Target in-plane stress of VBiC2 (P6_3mc): determination of the biaxial strain in the (0001) plane

Calculations with LDA in CP2K determine the biaxial strain in the (0001) plane at which the in-plane stress of VBiC2 (P6_3mc) comes to −3.789 GPa, within 0.800 GPa. Settings other than -2.4, -1.2, +1.2 and +2.4 % are not available.

First run: +1.2 %, with 3.630 GPa. With the value too high and given that more stretching needs more tensile stress, the next run uses −1.2 %. It gives −3.960 GPa. This meets the target within the tolerance, and no further runs are needed.